Using WC in SIESTA, we calculate the electron affinity of 12 films with (10-10) faces one by one until a value of 1.2 eV, within 0.1 eV, is found.

Earlier calculations provide the band gap of each candidate, listed as follows.

```
candidate        crystal structure                     film  band gap (eV)
MgZn3O4(10-10)                   –  11 Å, Mg at the surface            1.4
ZnS(10-10)                wurtzite                   13.1 Å            2.5
Cd3Se2S(10-10)                   –   11 Å, S at the surface            1.4
CdS(10-10)                  P6_3mc                    3.6 Å            2.1
Zn3CdO4(10-10)                   –  11 Å, Cd at the surface            0.6
HgS(10-10)                wurtzite                   10.8 Å            0.8
ZnO(10-10)                       –  11 Å, Zn at the surface            1.1
CdSn2Te3(10-10)              P-3m1                    3.9 Å            0.3
Cd3TeSe2(10-10)                  –  11 Å, Te at the surface            0.8
ZnSnF6(10-10)                  R-3                    7.6 Å            1.7
Na2LiF3(10-10)               P-3m1                    5.5 Å            5.9
CdSe(10-10)               wurtzite                   14.9 Å            1.2
```

For films with (10-10) faces, earlier results indicate that the electron affinity is mostly smaller where the band gap is larger. This trend guides the search.

The first candidate is ZnO(10-10), with a calculated electron affinity of 4.9 eV. This is above the target, so a crystal with a larger band gap is next: Na2LiF3(10-10), with 5.9 eV. It gives 1.3 eV. This matches the target of 1.2 eV, so the search ends with this crystal.